To find which of 12 crystals that contain arsenic reaches a band gap of 1.185 eV within 0.050 eV, candidates are calculated in turn with PBEsol+D3(BJ) in GPAW. The calculations start from structures that had previously been relaxed with PBEsol. The following table lists the candidates together with their known mean atomic mass.

| candidate | mean atomic mass (u) |
|---|---|
| Ga3SbAs2 (P3m1) | 80.1 |
| AlGaInAs3 (Imm2) | 72.7 |
| InAs (zinc blende) | 94.9 |
| Al2In2BAs5 (Cm) | 66.9 |
| Al4In6SbAs8P (P1) | 77.4 |
| In3SbAs2 (P3m1) | 102.7 |
| AlGaInSbAs2 (C2) | 80.5 |
| Cs3As2Cl9 (P-3m1) | 62.0 |
| AlGa2As3 (Imm2) | 65.2 |
| Al3SbAs2 (P3m1) | 58.8 |
| Al2GaAs2P (P3m1) | 50.8 |
| Ga2AsN (P3m1) | 57.1 |

Earlier results for crystals that contain arsenic show that those with a higher mean atomic mass mostly have a smaller band gap. This trend guides the choice of the next candidate. The first candidate is InAs, and its band gap comes out as 0.000 eV. As the result falls short of the target, we turn to a crystal with a lower mean atomic mass, namely AlGa2As3 (65.2 u), which yields 0.951 eV. Joining the last two results with a straight line points to a mean atomic mass of about 57.9 u. Among those still untried, Ga2AsN (57.1 u) is nearest, and its result is 0.000 eV. The calculation for Ga2AsN did not follow the rule of thumb, as its result lies further from the target. The mean atomic mass is thus only a rough guide, and the search proceeds. Since the last result is too low, Al2GaAs2P is chosen next for its lower mean atomic mass of 50.8 u. The calculation gives 1.174 eV. Its result matches the target of 1.185 eV within the tolerance, so the search stops after four runs with this crystal.